The volume per atom of Ba2HfTiO6 (P4/mmm) depends on the biaxial strain in the (001) plane, and the task is to find the setting at which it equals 13.84 Å³ within 0.04 Å³. All calculations use PBEsol in Quantum ESPRESSO 7.5. Runs can be carried out only at -1.5, 0, +1.5 and +3 %, so the answer has to be found among these settings.

At 0 %, the first run gives a value of 13.54 Å³. So far the value is too low. Since stretching a crystal usually gives it more volume, the next setting should lie on the side that corrects this, and +3 % was chosen. It gave 14.14 Å³. By a linear estimate from the two most recent runs, the target lies at about +1.5 %. The calculation at the nearest available setting, +1.5 %, gives 13.83 Å³. This is within the tolerance, and the search ends here after three runs.